Among 10 crystals that contain calcium, I looked for one with a volume per atom of 11.605 Å³, within 0.800 Å³, calculating one at a time with PBEsol in the unnamed plane-wave code. For guidance I had the mean atomic mass of all candidates already, as in this table.

| candidate | mean atomic mass (u) |
|---|---|
| Ca2VO4 (I4/mmm) | 28 |
| Ca2ZrHfO6 (Fm-3m) | 45 |
| CaCuBi (P6_3/mmc) | 104 |
| Ca3La3CdPb (R-3m) | 107 |
| SrCaSbI (P4/mmm) | 94 |
| SrCa2As2 (P-3m1) | 64 |
| BaCaTi2O6 (I-42m) | 37 |
| Ca2CdO3 (P-3m1) | 40 |
| CaTiF6 (Fm-3m) | 25 |
| BaCaHf2O6 (Pm) | 63 |

The guide here was a trend from earlier results for crystals that contain calcium, in which a higher mean atomic mass mostly comes with a larger volume per atom. I started with Ca2ZrHfO6, which gave 13.639 Å³. The value was above the target. Going to a lower mean atomic mass meant BaCaTi2O6, at 37 u, which gave 11.863 Å³. That matches the target of 11.605 Å³, so the search among the crystals ended here after two runs.